At what strain along [010] under uniaxial stress does the volume per atom of Mg2ZrO4 (Imma) reach 12.086 Å³, within 0.005 Å³? Calculations with rigid-ion Morse in LAMMPS answer this question. Only the settings 0, +1, +2 and +3 % can be computed.

We begin at 0 %. The result is 12.017 Å³. At this stage the value is too low. Because stretching a crystal usually gives it more volume, the search moves to +2 %. The result is 12.083 Å³. With this result the target is met within the tolerance. In total the search took two runs.